For Zr2Si2SO7 (Cm), which share of Zr replaced by Sn gives a volume per atom of 11.841 Å³? Within 0.030 Å³ is close enough. Calculations with LDA in SIESTA will tell. Runs are only possible at 0, 25, 50, 75 and 100 %.

To begin, we take 75 %. This yields 12.337 Å³. The value is above the target. To find out which way to move, we add a run at 100 %. This gives 12.347 Å³. That took us further from the target. A run on the other side, at 25 %, gives 12.097 Å³. The value moved towards the target but did not reach it. So we carry on to 0 %. It gives 11.822 Å³. That lies within the tolerance. The search is complete after four runs. An interpolation between the runs puts the exact value of 11.841 Å³ at roughly 1.7 %.